Selection of crystals of space group R-3m by minimum direct gap

Among 10 crystals of space group R-3m, one is sought whose minimum direct gap equals 5.10 eV, to within 0.10 eV. Candidates are calculated one after another with PBE0, using VASP. Prior to these calculations, the structures were relaxed with PBEsol. The mean atomic mass of each candidate is already known and is listed in the following table.

```
candidate  mean atomic mass (u)
TlBiTe2                   167.1
NaCoO2                     28.5
NaBiS2                     74.0
NaIF2                      47.0
YTlTe2                    137.1
LaCuO2                     58.6
LiCoO2                     24.5
Na5BrCl4                   33.7
RbIF2                      62.6
KCoO2                      32.5
```

Prior results for crystals of space group R-3m suggest that the minimum direct gap is mostly smaller where the mean atomic mass is higher, and the search makes use of this relation.

For KCoO2, the first candidate, the minimum direct gap is found to be 4.95 eV.

The value lies below the target. The next candidate is therefore NaCoO2, with a lower mean atomic mass of 28.5 u, and its calculation yields 5.00 eV.

This crystal thus satisfies the condition of the search, which ends here.